Finding the strain along [010] under uniaxial stress that gives SiGeN2O (Cc) a chosen density

We want to find the strain along [010] under uniaxial stress at which SiGeN2O (Cc) has a density of 3.76 g/cm³, within 0.01 g/cm³. To find it, we use calculations with PBEsol, carried out in VASP 6.6.1. Calculations are available only at the following settings: -2, -1, 0, +1 and +2 %.

The first run, at +1 %, gives 3.70 g/cm³. The value so far is too low. Since stretching a crystal usually lowers its density, the next setting should lie on the side this indicates, so we try 0 %. It gives 3.73 g/cm³.

A straight line through the last two runs reaches the target at about -1.0 %. The nearest available setting is -1 %, which gives 3.76 g/cm³. The search therefore ends after three runs, since the result is within the tolerance.